Among 11 crystals of space group Amm2 that contain sulfur, I want the one whose lattice parameter b comes to 8.083 Å within 0.020 Å. The lattice parameter b is calculated with Stillinger-Weber in LAMMPS, candidate by candidate.

I already have the mean atomic mass for each of them:

| candidate | mean atomic mass (u) |
|---|---|
| CdHg3TeSeS2 | 123.1 |
| Cd4TeS3 | 84.2 |
| Zn4Te2SeS | 78.5 |
| Zn2Cd2TeSeS2 | 78.3 |
| Zn3CdSeS3 | 60.5 |
| Zn2CdHg5Se4S4 | 105.6 |
| Zn3CdTe2S2 | 78.5 |
| Zn2Cd2SeS3 | 66.3 |
| Cd2Hg2TeSeS2 | 112.1 |
| Zn2Cd2Te2SeS | 90.2 |
| Zn4TeSe2S | 72.4 |

My choice follows earlier results for crystals of space group Amm2 that contain sulfur, in which a higher mean atomic mass mostly came with a larger lattice parameter b. The first crystal I calculate is CdHg3TeSeS2, with a lattice parameter b of 8.504 Å. Too high, so next a crystal with a lower mean atomic mass: Zn2Cd2Te2SeS, at 90.2 u. It gives 8.521 Å. The result for Zn2Cd2Te2SeS moved away from the target, against the rule of thumb, so mean atomic mass is not all that counts. I carry on. Since the value is too high, I pick Zn3CdSeS3, whose mean atomic mass is lower at 60.5 u. Result: 7.866 Å. A straight line through the last two results puts the target at a mean atomic mass of about 70.3 u. Of the candidates left, Zn4TeSe2S is nearest (72.4 u), and it gives 8.099 Å. That is within tolerance: Zn4TeSe2S gives 8.099 Å. Total: four runs.